Searching over the biaxial strain in the (0001) plane for a target band gap in MgMoN2 (P6_3/mmc)

We look for the biaxial strain in the (0001) plane that brings the band gap of MgMoN2 (P6_3/mmc) to 1.40 eV, with a tolerance of 0.05 eV, using GLLB-SC calculations in GPAW. Before these calculations, all structures were relaxed using PBEsol. The runs are restricted to -2, -1, 0, +1 and +2 %, and no other settings can be used.

The first run, at 0 %, gives 1.14 eV. This lies below the target, and one point alone does not tell us which way to move. At +2 % we obtain 0.69 eV.

A linear estimate from the last two runs puts the target at about -1.2 %. The nearest setting we can use is -1 %, giving 1.41 eV. The target of 1.40 eV is met within the tolerance, and the search ends here.